### Crystals that contain palladium screened for a prescribed maximum zone-centre phonon frequency without LO shift

A maximum zone-centre phonon frequency without LO shift of 304.4 cm⁻¹, within 5.0 cm⁻¹, is the target of this search among 11 crystals that contain palladium. For each candidate, the maximum zone-centre phonon frequency without LO shift is obtained from a separate SevenNet-l3i5 calculation in SevenNet 0.13.0.

For each candidate, the mean nearest-neighbour distance obtained in earlier calculations is shown below.

```
candidate            mean nearest-neighbour distance (Å)
Al4CoNiPd2 (I4mm)                                  2.556
Co3Ni2Pd5 (P3m1)                                   2.566
Pd2Pt2GeSn (Pmmm)                                  2.586
Ni3PdSi4 (Pmc2_1)                                  2.315
Zr3Al3PdIr2 (P-62m)                                2.697
CoPdBiAs (Pmm2)                                    2.539
Mg3Au8Pd (P-4m2)                                   2.821
MnFeNi3Pd3 (P-4m2)                                 2.579
CoPdSi2Ge2 (R-3m)                                  2.379
Ni2Pd2SiGe3 (Pm)                                   2.377
Pd4Si3Ge (Pm)                                      2.480
```

Candidates are selected using a trend found in earlier results for crystals that contain palladium: those with a larger mean nearest-neighbour distance mostly have a lower maximum zone-centre phonon frequency without LO shift.

A first calculation is made for Pd2Pt2GeSn, yielding 210.5 cm⁻¹. This result is below the target, so a crystal with a smaller mean nearest-neighbour distance is taken next: Ni3PdSi4, whose mean nearest-neighbour distance is 2.315 Å. It gives 398.2 cm⁻¹. A linear estimate from the last two results places the target near a mean nearest-neighbour distance of 2.450 Å. The closest remaining candidate is Pd4Si3Ge, at 2.480 Å, which yields 329.4 cm⁻¹. Drawing a straight line through the last two points, the target should sit near a mean nearest-neighbour distance of 2.540 Å. CoPdBiAs is nearest among those left, with 2.539 Å, and comes out at 305.8 cm⁻¹. This crystal is therefore accepted as the one looked for, and the search is concluded.